Al3GaO6 (R3): the biaxial strain in the (0001) plane that gives a mean nearest-neighbour distance of 1.896 Å within 0.001 Å is sought. Each run uses PBE in VASP 6.6.1. Only 0, +0.8, +1.6 and +2.4 % are open for calculation.

At 0 % the result is 1.887 Å. Current result: too low. Because stretching a crystal usually moves its atoms apart, +0.8 % is the setting to try next. The run gives 1.896 Å. Close enough to the target of 1.896 Å. Search finished.